At which share of Se replaced by S does the lattice parameter b of HfPt2TeSe5 (Cm) reach 3.723 Å, to within 0.008 Å? Calculations with optB88-vdW in CP2K 2026.2 can answer that. Here the choice is restricted: a run can be set up at 0, 40, 60, 80 and 100 %, but nowhere else.

A first calculation is made at 100 %. It returns 3.636 Å. With the first run at a limit of the range and its value too low, the remaining candidates all lie on one side. Trying 80 % next gives 3.665 Å. By a linear estimate from the last two runs, the target lies near 40 %. The run at 40 %, the nearest setting available, gives 3.727 Å. With that, the target of 3.723 Å is met within the tolerance after three runs.